The task is to find the pressure at which the band gap of LiZnP (half-Heusler) reaches 1.81 eV, within 0.02 eV. Each run is a TASK calculation in GPAW. A prior relaxation with r2SCAN provided the crystal structures for these calculations. The workflow accepts 0, 3, 6, 9 and 12 GPa as settings and no others.

The search starts at 0 GPa, where the result is 2.13 eV. With the first run at an end of the range and its value too high, only one direction is left to explore. The workflow continues with 6 GPa: 1.94 eV. Drawing a straight line through the last two results puts the target near 10.1 GPa. The next run uses 9 GPa and gives 1.87 eV. The linear estimate from the last two runs is about 11.6 GPa. The run at 12 GPa, the closest available setting, gives 1.80 eV. This value is close enough to the target, and the search stops here.